Runs with PBEsol in the unnamed plane-wave code were carried out on TaAlO4 (C2/m) to find the pressure that gives a density of 6.32 g/cm³, within 0.02 g/cm³. Calculations can be carried out only at the following settings: -2, -1, 0, 0.3, 0.7, 1.5, 3, 5, 7.5 and 10 GPa.

A first run was made at 0 GPa, giving 6.39 g/cm³.

The result so far is too high. Given that pressure raises the density, the appropriate next setting is -1 GPa, and the value obtained with it is 6.36 g/cm³.

Drawing a straight line through the last two results gives about -2.33 GPa for the target. At -2 GPa, the nearest setting available, 6.32 g/cm³ was found.

This agrees with the target of 6.32 g/cm³ within the tolerance. The search is therefore completed, after three runs.